# Control of density in SnS2 (CdI2 type) by pressure

For SnS2 (CdI2 type), the pressure is sought at which the density equals 4.644 g/cm³ to within 0.010 g/cm³. Each run uses PBE+D3(BJ) in Quantum ESPRESSO. Calculations are available only at 0, 0.5, 1 and 1.5 GPa.

At 1.5 GPa, the first run yields 4.709 g/cm³. So far the value is too high. The next setting, 1 GPa, is chosen on the side indicated by the fact that pressure raises the density, and it gives 4.651 g/cm³. The target value 4.644 g/cm³ is reached within the tolerance, which ends the search.